### Matching a target density of Hf3NbO8 (P-4m2) through adjustment of the biaxial strain in the (001) plane

At which biaxial strain in the (001) plane does the density of Hf3NbO8 (P-4m2) come to 9.577 g/cm³, within a tolerance of 0.020 g/cm³? Calculations with PET-OMat-S, carried out in UPET, are used to answer this. Runs were possible at -2.25, -1.5, -0.75 and 0 % only, and the discussion below is confined to these settings.

A first run is made at 0 %, yielding 9.364 g/cm³. At -0.75 %, the calculation gives 9.475 g/cm³. This setting was selected because the preceding value was too low and because stretching a crystal usually lowers its density. A linear estimate based on the last two runs places the target near -1.44 %. The closest setting that can be used is -1.5 %, and there the result is 9.584 g/cm³. This lies within the tolerance, and the search therefore ends after three runs.